A crystal with a maximum zone-centre phonon frequency without LO shift of 212.65 cm⁻¹, within 6.00 cm⁻¹, is sought among 9 crystals of space group I-42m. One candidate at a time is calculated with PBEsol in the unnamed plane-wave code. For all candidates, the mean atomic mass is known in advance, as listed below.

| candidate | mean atomic mass (u) |
|---|---|
| CdAg2GeTe4 | 113.90 |
| Ca2GaAgTe4 | 96.02 |
| AlCd2AuSe4 | 95.58 |
| CdAu2GeTe4 | 136.17 |
| CaTi2PbO6 | 43.90 |
| CdAg2SiTe4 | 108.33 |
| Mg2GaAgS4 | 44.31 |
| MgCd3S4 | 61.22 |
| CdCu2GeTe4 | 102.82 |

The choice of candidates is guided by earlier results for crystals of space group I-42m. In these, the maximum zone-centre phonon frequency without LO shift is mostly lower when the mean atomic mass is higher. The search starts with AlCd2AuSe4, which gives 336.07 cm⁻¹. The value lies above the target. The next choice is CdAg2GeTe4, with a higher mean atomic mass of 113.90 u. It gives 216.73 cm⁻¹. The crystal therefore meets the target. No further candidates were examined.